The question is at which biaxial strain in the (0001) plane the Fermi velocity of AlCo (R-3m) reaches 3.596 ×10⁵ m/s, within 0.010 ×10⁵ m/s. This can be answered with calculations using PBEsol in Quantum ESPRESSO. The set of settings is fixed at -2, -1, 0, +1 and +2 %, and runs outside that set are not possible.

Starting at 0 %, the calculation gives 3.486 ×10⁵ m/s. The value is below the target. With only one point the direction is unknown, so I tried -1 % next, which gives 3.421 ×10⁵ m/s.

Fitting a straight line to the last two runs gives roughly +1.7 %. Taking the nearest available setting, +2 %, the result is 3.595 ×10⁵ m/s. This result is close enough to 3.596 ×10⁵ m/s, and the search ends after three runs.